The task is to identify which of 15 films that contain zinc has a density of states near the Fermi level of 0.59 states/eV per atom, within 0.03 states/eV per atom. The density of states near the Fermi level is calculated for one candidate at a time with PBEsol in the unnamed plane-wave code. Values of the mean nearest-neighbour distance from earlier calculations are available for all candidates and are tabulated below.

| candidate | crystal structure | film | mean nearest-neighbour distance (Å) |
|---|---|---|---|
| Zr6ZnSb2(10-10) | P-62m | 19.8 Å | 2.8225 |
| ZnPdRuPb(110) | P4mm | 9.1 Å | 2.6327 |
| Mg9Zn4Cu2O15(100) | – | 13 Å, Cu at the surface | 2.0169 |
| ZnGaCuIr(100) | I-4m2 | 3.8 Å | 2.4728 |
| ZnAlIr4B4(110) | C2/m | 11.3 Å | 2.1685 |
| BaZn2P2(100) | I4/mmm | 5.9 Å | 2.5254 |
| Zn4NiCuPt2(110) | – | 9 Å, Cu at the surface | 2.5449 |
| ZnSiSb2(11-20) | R3m | 10.7 Å | 2.5513 |
| Zn2Cu2AgAuPt2(110) | – | 9 Å, Au at the surface | 2.5958 |
| Ti2ZnSn(110) | Pmmm | 11.8 Å | 2.7739 |
| Li3ZnGa2(010) | – | 9 Å, Zn at the surface | 2.6236 |
| LaMg2Zn2(100) | I4/mmm | 4.3 Å | 2.7091 |
| Ca5Zn4Co6Si10(100) | – | 10 Å, Zn at the surface | 2.4277 |
| Th4ZnAg(101) | – | 9 Å, Zn at the surface | 3.0126 |
| Zn3Ga3AgAu2(10-10) | – | 12 Å, Ag at the surface | 2.6404 |

Previous results for films that contain zinc suggest that a larger mean nearest-neighbour distance is mostly accompanied by a higher density of states near the Fermi level. The next candidate is chosen on this basis.

The first candidate is LaMg2Zn2(100), whose density of states near the Fermi level comes out as 1.03 states/eV per atom.

With the result too high, a candidate with a smaller mean nearest-neighbour distance is selected, namely Ca5Zn4Co6Si10(100) at 2.4277 Å. It yields 0.60 states/eV per atom.

This is the crystal that was sought, and the search ends.